The target is a lattice thermal conductivity at 300 K of 50.47 W/(m K) for AlGaB2N4 (R3m), within 1.00 W/(m K). We calculate with PBEsol in VASP to locate the pressure that gives it. Runs are available at 0, 3, 6 and 9 GPa and at no other setting.

The first run, at 0 GPa, gives 29.27 W/(m K).

With the first run at an end setting already too low, the search continues in the one direction left open. It tries 3 GPa and obtains 35.95 W/(m K).

Drawing a straight line through the last two results places the target near 9.5 GPa. We take 9 GPa, the nearest setting we can use, and obtain 49.88 W/(m K).

The value is close enough to the target, so the search concludes after three runs.